Finding the biaxial strain in the (0001) plane that gives Ti2Ga (P6_3/mmc) a chosen mean nearest-neighbour distance

The task: find the biaxial strain in the (0001) plane at which Ti2Ga (P6_3/mmc) has a mean nearest-neighbour distance of 2.622 Å, give or take 0.003 Å. Calculations with MACE-MPA-0, run in MACE, will answer it. You cannot pick any value you like here. Runs are possible at -4.5, -3, -1.5 and 0 %, and at no other settings.

Our first try is at 0 %, and it gives 2.659 Å.

So far the value is too high. Since stretching a crystal usually moves its atoms apart, the next setting should lie on the side this points to, so we try −1.5 %. It gives 2.640 Å.

Next, we draw a straight line through the last two points. It meets the target near −2.9 %, so we run at −3 %, the closest setting, and get 2.622 Å.

We are now within the tolerance, which ends the search after three runs.